**How the biaxial strain in its plane is chosen to give InTe (single layer) a wanted minimum direct gap**

A value of the biaxial strain in its plane is looked for at which the minimum direct gap of InTe (single layer) lies within 0.050 eV of 2.133 eV. The calculations are done in GPAW 26.7.0 with GLLB-SC. The crystal structures used here had been relaxed beforehand with a different method, PBE. For this question, the settings at which runs can be carried out are -2, -1, 0, +1 and +2 %, and no others.

The first run is made at 0 %, and a value of 2.352 eV is obtained. Here the result lies too high. To find out which way to go, a second run is needed, and it is made at +1 %. A value of 2.107 eV is obtained. The difference from the target, 2.133 eV, is now within the tolerance, so the search can be ended. By interpolation between the runs, a value of exactly 2.133 eV is expected at about +0.89 %.